This section describes a search for the biaxial strain in the (001) plane that brings the mean nearest-neighbour distance of AlFe (CsCl type) to 2.4982 Å, with a tolerance of 0.0010 Å. All runs use PBE in VASP 6.6.1. Runs are restricted to the settings -1.2, 0, +1.2 and +2.4 %.

Starting at 0 %, the first result is 2.4888 Å. The value obtained so far is too low. Since stretching a crystal usually moves its atoms apart, the next run is made with +2.4 %, which gives 2.5089 Å. A straight line through the last two runs reaches the target at about +1.1 %. The nearest available setting, +1.2 %, is used next and gives 2.4987 Å. The target is thereby met within the tolerance, so no further runs are made.